The search concerns 11 crystals that contain cadmium. The aim is to find one with a band gap of 0.659 eV ± 0.060 eV, calculating the candidates one at a time with r2SCAN+rVV10 in VASP. All structures had been relaxed with PBEsol before these calculations. The candidates and their known mean atomic masses are listed here.

| candidate | mean atomic mass (u) |
|---|---|
| CdGeP2 (I-42d) | 61.75 |
| CaCd (CsCl type) | 76.24 |
| Zn4CdSe5 (R3m) | 76.88 |
| Cd4Te3Se (R3m) | 113.93 |
| CdAs2 (I4_122) | 87.42 |
| AlCd3Ir3As (Pmm2) | 126.97 |
| ZnCdSnO4 (Pmc2_1) | 51.50 |
| CdPbTe2 (R-3m) | 143.70 |
| MgAl4CdO8 (F-43m) | 26.62 |
| ZrCdSb2 (R3m) | 111.79 |
| Cd2Sn2C3 (R3m) | 71.18 |

In earlier results for crystals that contain cadmium, the mean atomic mass and the band gap mostly move in opposite directions: a higher mean atomic mass comes with a smaller band gap. The search uses this.

Starting with Zn4CdSe5, the result is 1.402 eV. Since the value is too high, the search moves to a higher mean atomic mass. CdAs2, with 87.42 u, gives 0.648 eV. The result matches the target of 0.659 eV within the tolerance. This crystal is the one looked for.